Finding the biaxial strain in the (0001) plane that gives GaInSe2 (R3m) the wanted band gap

At which biaxial strain in the (0001) plane does the band gap of GaInSe2 (R3m) reach 0.811 eV, within 0.030 eV? I answer this question with PBE+D3(BJ) calculations in VASP. I can only run the calculation at the following settings: -2.4, -1.6, -0.8 and 0 %.

I begin at 0 %, which gives 0.325 eV.

The first run sat at one end of the available settings and fell short. That leaves me settings on one side only. The next is -0.8 %, and it gives 0.486 eV.

A straight line through the last two runs reaches the target at about -2.41 %. The nearest setting available is -2.4 %, which gives 0.832 eV.

The result is close enough to the target, so I end the search after three runs.

The table below lists all the runs I have just described, in the order in which I made them.

```
strain (%),band gap (eV)
0,0.325
-0.8,0.486
-2.4,0.832
```